Suppose we need a crystal with a Fermi velocity of 10.6 ×10⁵ m/s, within 0.3 ×10⁵ m/s, and we have 13 crystals that contain platinum to choose from. The Fermi velocity is calculated with PBEsol in GPAW, one candidate at a time.

Earlier calculations have already provided the volume per atom for every candidate, as shown in the table below.

| candidate | structure | volume per atom (Å³) |
|---|---|---|
| CoNiPtW | Pmmm | 12.687 |
| Pt2P | antifluorite | 15.458 |
| VNiPt | Imm2 | 12.705 |
| ZnPt | R-3m | 14.334 |
| NiPt2Ru | P4/mmm | 13.546 |
| NiPt2Ru | Heusler | 13.878 |
| MnFe2Pt | I4/mmm | 12.857 |
| CuPt | CsCl type | 13.250 |
| Hg2Pt | P4/mmm | 21.951 |
| NiPtRu2 | P-6m2 | 13.174 |
| Ga2Pt | antifluorite | 17.355 |
| CdPtS2 | P4/mmm | 17.276 |
| TiTaPtRu | Pmmm | 15.257 |

A helpful pattern comes from earlier results for crystals that contain platinum: when the volume per atom is larger, the Fermi velocity is mostly higher too. We use this to decide where to look.

Our first choice is Pt2P. Its Fermi velocity turns out to be 3.8 ×10⁵ m/s. The result is too low. Following our rule, we turn to Hg2Pt, which has a larger volume per atom of 21.951 Å³, and obtain 10.3 ×10⁵ m/s. Since this result falls within the tolerance, we have found the crystal that matches 10.6 ×10⁵ m/s, after two runs.